Target: a band gap of 3.07 eV for Sc3Zn2AlO8 (R-3m), within 0.02 eV. Setting varied: biaxial strain in the (0001) plane. Method: PBEsol in VASP 6.6.1. Values are available at -1, 0, +1 and +2 %. Other settings have no entries.

The search begins at +2 %, with a result of 2.89 eV. The first result, from an end setting, was too low. Settings on one side are all that is left. We try 0 % next. The result is 3.20 eV.

A straight line through the last two runs reaches the target at about +0.8 %. The nearest available setting is +1 %. It gives 3.06 eV. This is close enough to 3.07 eV. The search is complete.